Locating the strain along [110] under uniaxial stress at which Pt (fcc) reaches a set density of states near the Fermi level

We search for the strain along [110] under uniaxial stress that brings the density of states near the Fermi level of Pt (fcc) to 1.677 states/eV per atom, allowing 0.005 states/eV per atom, using LDA in SIESTA. Calculations can be done at 0, +1.5, +3 and +4.5 % only, which sets the resolution of the answer.

We start at 0 % and obtain 1.713 states/eV per atom. Run one was made at the edge of the available settings. Its value was too high, which leaves settings on one side only. Setting +1.5 % comes next and gives 1.711 states/eV per atom. The change was in the right direction but too small. The next run, at +3 %, yields 1.676 states/eV per atom. With this, the target is met and the search is complete.